# Finding a crystal with a given minimum direct gap among sheets that contain indium

Question: which of 11 sheets that contain indium has a minimum direct gap of 2.1 eV, within 0.1 eV? The minimum direct gap is calculated for one candidate at a time with PBE+D3(BJ) in GPAW.

Mean nearest-neighbour distance of each candidate, from earlier calculations:

```
candidate                           form  mean nearest-neighbour distance (Å)
GaInS2                      single layer                                 2.45
In2Se2S                     single layer                                 2.59
ScInS3                      single layer                                 2.51
InSbTeSe2                   single layer                                 2.84
InS            parallel, S over a hollow                                 2.53
InSbTe2S                        2 layers                                 2.84
GaIn5Se5S                   single layer                                 2.58
GaIn3S4                     single layer                                 2.46
InSe                parallel, Se over Se                                 2.66
InTe       turned 180°, Te over a hollow                                 2.82
In8Se5S3                    single layer                                 2.59
```

For sheets that contain indium, mean nearest-neighbour distance and minimum direct gap have mostly moved in opposite directions in earlier results: a larger mean nearest-neighbour distance, a smaller minimum direct gap. Candidates are picked accordingly.

1. Starting with InS, the minimum direct gap comes out as 1.5 eV.
2. Being below the target, this result points to a crystal with a smaller mean nearest-neighbour distance. GaInS2, whose mean nearest-neighbour distance is 2.45 Å, gives 2.1 eV.

This crystal meets the target within tolerance, found after two runs. End of search.